Question: which of 11 crystals that contain ruthenium has a density of states near the Fermi level of 0.93 states/eV per atom, within 0.02 states/eV per atom? We calculate the density of states near the Fermi level with r2SCAN in VASP 6.6.1, one candidate at a time. The geometries come from an earlier relaxation with PBE, not from the method used for the values.

The mean atomic mass is known for all candidates. Here it is:

| candidate | structure | mean atomic mass (u) |
|---|---|---|
| FeRuBi2O6 | C2/m | 67.09 |
| KScRu2O6 | Amm2 | 38.22 |
| CoAg2Ru | Heusler | 93.94 |
| LaRu2P2 | I4/mmm | 80.60 |
| Al3CoNiRu | P4mm | 49.94 |
| AlRu2W | P4/mmm | 103.24 |
| RhRu2 | CdI2 type | 101.68 |
| CoPtRuSi6 | I4mm | 58.18 |
| Co2NiRuSi4 | R-3m | 48.75 |
| HgRu3C | Pm-3m | 103.16 |
| RuMo7 | P2/m | 96.59 |

For crystals that contain ruthenium, earlier results point one way: a higher mean atomic mass mostly comes with a higher density of states near the Fermi level. The choice of candidate follows this.

First candidate: KScRu2O6. Its density of states near the Fermi level comes out at 0.35 states/eV per atom.

The value falls short. A higher mean atomic mass should help, so CoAg2Ru, at 93.94 u. It gives 0.94 states/eV per atom.

That fits, so the search stops with this crystal after two runs.